At what share of Sc replaced by Al does the volume per atom of ScNi (CsCl type) reach 12.9 Å³, within 0.2 Å³? Calculations with PBEsol in VASP answer the question. The calculations could be run only at 0, 33.3, 66.7 and 100 %.

We start at 100 %. The result is 11.7 Å³.
The first result, from an end of the range, was too low. All remaining settings lie on one side of it. The next choice is 33.3 %. That run returns 14.0 Å³.
A straight line through the last two runs reaches the target at about 65 %. The nearest available setting is 66.7 %, which gives 12.9 Å³.
It lies within the tolerance of the target. No further run is needed.

The runs are gathered in the table that follows. Their order matches the order in which they were made.

| share replaced (%) | volume per atom (Å³) |
|---|---|
| 100 | 11.7 |
| 33.3 | 14.0 |
| 66.7 | 12.9 |